### Finding the biaxial strain in its plane at which Bi2Te2Se (single layer) has the required ionisation energy

At which biaxial strain in its plane does the ionisation energy of Bi2Te2Se (single layer) reach 5.436 eV, within 0.010 eV? This is answered with LDA calculations in GPAW 26.7.0. The accessible settings are limited to -0.75, 0, +0.75 and +1.5 %, and no intermediate values can be run.

At 0 %, the first run gives 5.532 eV. Too high so far. With only one run the direction is unknown, so +1.5 % is tried next and gives 5.665 eV. From a linear estimate through the last two runs, the target lies near −1.08 %. The run at −0.75 %, the closest available, gives 5.443 eV. This meets the target of 5.436 eV within the tolerance, and no further runs are needed after three runs.

In order of execution, the runs discussed so far are summarized below.

```
strain (%)  ionisation energy (eV)
0                            5.532
1.5                          5.665
−0.75                        5.443
```